We search 9 crystals that contain yttrium for one with a band gap of 4.52 eV, within 0.20 eV. Each candidate is calculated separately with rSCAN in VASP. The structures were relaxed beforehand with PBEsol. The table lists the known mean atomic mass of every candidate.

```
candidate  structure  mean atomic mass (u)
YSc2Al2N5        R3m                  30.3
YNi             Pnma                  73.8
YScAl2O6          R3                  28.4
YTaS4           P2/c                  66.3
Y8Te3SO8      P4/mmm                  62.7
LaYCF            R3m                  64.7
Y2SO2          P-3m1                  48.4
LuYAl2O6       Fm-3m                  41.4
YF3            P-3m1                  36.5
```

Among crystals that contain yttrium, mean atomic mass and band gap mostly move in opposite directions: a higher mean atomic mass tends to mean a smaller band gap. This guides our choice. For Y2SO2, the first candidate, the band gap is 3.44 eV. The value is below the target. We move to a lower mean atomic mass and try LuYAl2O6 (41.4 u), which gives 3.53 eV. Since the result is too low, the next candidate has a lower mean atomic mass: YF3, at 36.5 u, giving 8.45 eV. The search ends without a match. The results so far and the search rule point to a mean atomic mass between 36.5 u and 41.4 u. No untried candidate lies in that range. The closest result was for LuYAl2O6, at 3.53 eV.